The aim is to find, among 9 crystals of space group P2_13 that contain silicon, one with an elastic constant C11 of 360.77 GPa to within 6.00 GPa. I compute the elastic constant C11 for one candidate at a time using PET-OMat-S in UPET 0.3.1. From earlier calculations, I have the following values of volume per atom for the candidates.

| candidate | volume per atom (Å³) |
|---|---|
| CoSi | 10.9 |
| OsSi | 13.8 |
| IrSi | 13.6 |
| PdSi | 14.5 |
| FeSi | 11.0 |
| NiSi | 11.4 |
| MnSi | 11.6 |
| RuSi | 13.3 |
| RhSi | 13.1 |

Earlier results for crystals of space group P2_13 that contain silicon show that those with a larger volume per atom mostly have a lower elastic constant C11. I use this trend to guide the choice of the next candidate.

NiSi is calculated first and gives 217.94 GPa. With the result below the target, I move to CoSi, whose volume per atom of 10.9 Å³ is smaller. The calculation gives 361.66 GPa. I therefore take this crystal as the one I was looking for, since its result meets the target within the tolerance. In total I made two runs.